The question here concerns HgTe (P3_221): for what biaxial strain in the (0001) plane is its volume per atom equal to 34.40 Å³, within 0.10 Å³? I address it with PBE, as implemented in VASP 6.6.1. The available data are limited to the settings -2, -1, 0, +1 and +2 %.

I started the search at 0 %, where the value comes out as 34.07 Å³. The value so far is too low. Since stretching a crystal usually gives it more volume, I move to +1 %, which gives 34.60 Å³. No setting meets the tolerance. The target of 34.40 Å³ lies between the results for 0 % and +1 %, two neighbouring settings, but neither comes close enough. The nearer of the two is +1 %, with 34.60 Å³, and a straight line between the two results reaches the target at about +0.6 %.